**Minimum optical phonon frequency across crystals of space group I-4m2 that contain nickel and the search for a target value**

Using PET-OMat-S in UPET 0.3.1, the minimum optical phonon frequency of 10 crystals of space group I-4m2 that contain nickel is calculated one at a time until one comes to 189.36 cm⁻¹, within 6.00 cm⁻¹. From earlier calculations, the bulk modulus of each candidate is already known. Here they are:

| candidate | bulk modulus (GPa) |
|---|---|
| NiPtGe | 158 |
| RbFeNiAs2 | 39 |
| CdNi4HgO8 | 121 |
| BaCoNiAs2 | 64 |
| Fe2CoNi | 163 |
| NiCu2Ag | 142 |
| FeCoNi2 | 179 |
| SrNiAgAs2 | 69 |
| FeCo2Ni | 178 |
| SrNiCuAs2 | 72 |

In earlier results for crystals of space group I-4m2 that contain nickel, the ones with a higher bulk modulus were mostly also the ones with a higher minimum optical phonon frequency, and that guided the order of the search.

I started with NiPtGe, which gave 126.03 cm⁻¹.

The value is too low, so the next choice was FeCo2Ni, whose bulk modulus is higher at 178 GPa. It came out at 188.36 cm⁻¹.

Since that is close enough to 189.36 cm⁻¹, this crystal is the one the search was meant to find, and the search ends after two runs.